Screening crystals of space group I-42m for a given maximum zone-centre phonon frequency without LO shift

The task is to find, among 13 crystals of space group I-42m, one whose maximum zone-centre phonon frequency without LO shift is 340.95 cm⁻¹ to within 8.00 cm⁻¹. Each candidate is calculated in turn with PET-OMAD-S in UPET 0.3.1.

From earlier calculations we already know the bulk modulus of every candidate. These values are collected in the following table.

```json
[
  {"candidate": "Ga4SbAs2P", "bulk modulus (GPa)": 63.0},
  {"candidate": "LiZn2InSe4", "bulk modulus (GPa)": 46.5},
  {"candidate": "Cu2HgSiTe4", "bulk modulus (GPa)": 53.6},
  {"candidate": "In4SbAs2P", "bulk modulus (GPa)": 53.6},
  {"candidate": "InB3P4", "bulk modulus (GPa)": 129.0},
  {"candidate": "Mg2AlAgTe4", "bulk modulus (GPa)": 39.9},
  {"candidate": "Al4SbAs2P", "bulk modulus (GPa)": 65.8},
  {"candidate": "TlCd2AgSe4", "bulk modulus (GPa)": 49.2},
  {"candidate": "ZnCu2GeSe4", "bulk modulus (GPa)": 66.9},
  {"candidate": "Al4As3P", "bulk modulus (GPa)": 70.9},
  {"candidate": "In4SbAs3", "bulk modulus (GPa)": 50.9},
  {"candidate": "GaInCu2S4", "bulk modulus (GPa)": 78.0},
  {"candidate": "AlIn3As4", "bulk modulus (GPa)": 56.3}
]
```

Earlier results for crystals of space group I-42m suggest a trend: a higher bulk modulus usually comes with a higher maximum zone-centre phonon frequency without LO shift. The choice of candidates follows this trend.

The search starts at In4SbAs3, and the maximum zone-centre phonon frequency without LO shift we obtain is 214.88 cm⁻¹. We fell short, so next comes Al4As3P, whose bulk modulus of 70.9 GPa is higher. Its result is 401.06 cm⁻¹. Fitting a straight line through the last two points, we aim for a bulk modulus of about 64.4 GPa. That leads us to Al4SbAs2P (65.8 GPa), which gives 403.99 cm⁻¹. Here the rule of thumb fails: Al4SbAs2P takes us further from the target. The bulk modulus alone does not decide the result, but we continue. Since we are above the target, we move to a lower bulk modulus. The candidate is Cu2HgSiTe4 (53.6 GPa), and it gives 344.15 cm⁻¹. That is within the tolerance, so this crystal is the one we wanted.